Using CP2K 2026.2 with PBEsol, we look for the pressure at which the density of states near the Fermi level of Si3SnC2 (I-4m2) comes to 0.339 states/eV per atom, to within 0.004 states/eV per atom. Before the calculations, each structure was relaxed with PBE. Runs are possible only at 0, 5, 10 and 20 GPa.

First run: 10 GPa, giving 0.279 states/eV per atom. That is too low, and one run does not show which way to go, so a second run follows at 20 GPa. It gives 0.340 states/eV per atom.

After two runs, 20 GPa gives 0.340 states/eV per atom, which meets the target of 0.339 states/eV per atom. By interpolation, the setting for exactly 0.339 states/eV per atom is roughly 19.84 GPa.